### The maximum gap near the Fermi level of lead-doped crystals that contain nitrogen and the search for a prescribed value

It is asked which of 12 lead-doped crystals that contain nitrogen has a maximum gap near the Fermi level of 1.519 eV, within 0.040 eV. The maximum gap near the Fermi level is calculated with PBEsol in VASP 6.6.1 for one candidate at a time.

Values of the distance to the site's neighbours are available from earlier calculations for all candidates and are summarised in the following table.

| candidate | crystal structure | defect | mean distance to neighbours (Å) |
|---|---|---|---|
| Al3Ga2InN6 | P3m1 | Pb-doped, cell of 36 atoms | 2.2911 |
| Sc5GaN6 | C2/m | Pb-doped, cell of 36 atoms | 2.3053 |
| Al7GaN8 | Cmmm | Pb-doped, cell of 32 atoms | 2.2643 |
| Sc3In2N5 | C2/m | Pb-doped, cell of 30 atoms | 2.3914 |
| Ga3AlN4 | Pm | Pb-doped, cell of 32 atoms | 2.2586 |
| Sc2AlN3 | Cmc2_1 | Pb-doped, cell of 36 atoms | 2.2743 |
| GaAlN2 | P3m1 | Pb-doped, cell of 36 atoms | 2.2363 |
| ScIn3N4 | Pm | Pb-doped, cell of 32 atoms | 2.2335 |
| Al2GaInN4 | P-42m | Pb-doped, cell of 32 atoms | 2.2734 |
| Al2Ga3InN6 | P-4m2 | Pb-doped, cell of 48 atoms | 2.2268 |
| ScN | P6_3/mmc | Pb-doped, cell of 32 atoms | 2.3216 |
| GaAl3N4 | P-42m | Pb-doped, −3% biaxial strain in the (001) plane, cell of 32 atoms | 2.2187 |

The choice is guided by a trend seen in earlier results for lead-doped crystals that contain nitrogen: among them, a larger distance to the site's neighbours mostly goes with a smaller maximum gap near the Fermi level. The first candidate is Pb-doped Al3Ga2InN6, for which a maximum gap near the Fermi level of 0.482 eV is obtained. The value is too low. The next candidate is therefore Pb-doped GaAl3N4, whose distance to the site's neighbours is smaller, at 2.2187 Å, and for which 1.946 eV is obtained. If the last two results are joined by a straight line, the target corresponds to a distance to the site's neighbours of about 2.2398 Å. Among the remaining crystals, Pb-doped GaAlN2, at 2.2363 Å, lies nearest. It yields 1.496 eV. This crystal is therefore the one that was sought, and the search ends.